Finding a target minimum direct gap among crystals of space group Cm

The question was which of 12 crystals of space group Cm had a minimum direct gap of 0.95 eV, within 0.10 eV. We calculated the minimum direct gap one candidate at a time, with LDA in FLEUR. Before these calculations, the structures were relaxed with PBEsol.

The mean atomic mass did not need calculating. It was known for all candidates, as follows.

```
candidate   mean atomic mass (u)
YScGaN3                     40.9
Cd4Te2SeS                  102.0
YAl4GaN6                    29.2
Zn3SnO4                     47.4
Ge2TeS                      76.2
MgZn3O4                     35.6
Hg3PbTe4                   164.9
ScAl2GaN4                   28.1
Al2GaInSb4                  90.7
Al3GaO6                     24.7
Al2PN                       24.7
Cd6Te5Se                   116.0
```

For crystals of space group Cm, earlier data linked mean atomic mass and minimum direct gap. A higher mean atomic mass mostly came with a smaller minimum direct gap. That guided which candidate we tried.

1. A first calculation on Cd4Te2SeS gave a minimum direct gap of 0.26 eV.
2. That was too low. So a crystal with a lower mean atomic mass came next: Ge2TeS, with 76.2 u. It gave 0.45 eV.
3. The result was below the target. We chose YScGaN3, whose mean atomic mass was lower at 40.9 u. It gave 1.74 eV.
4. From the last two results, a straight line pointed to a mean atomic mass near 62.5 u. We took Zn3SnO4, whose mean atomic mass was 47.4 u. It gave 1.49 eV.

The search ended without a match. The results so far and the search rule put the wanted mean atomic mass between 47.4 u and 76.2 u. No untried candidate lay in that range. The closest result was that of Ge2TeS, at 0.45 eV.